The question here is at which strain along [100] under uniaxial stress the density of Rb2PbO3 (Cmcm) reaches 5.801 g/cm³, within 0.004 g/cm³. I answered it with PBEsol calculations in VASP. Results can be computed for -0.8, 0, +0.8 and +1.6 %, but not for any other setting.

I started at +1.6 %. This gives 5.775 g/cm³. So far the result is too low. Since stretching a crystal usually lowers its density, the next setting should be 0 %. The run with 0 % gives 5.830 g/cm³. A linear estimate from the last two runs puts the target near +0.84 %. The closest setting I can use is +0.8 %. The result there is 5.803 g/cm³. This value is close enough to 5.801 g/cm³. No further runs are needed.

Here are all the runs in the order they were carried out.

```
strain (%)  density (g/cm³)
1.6                   5.775
0                     5.830
0.8                   5.803
```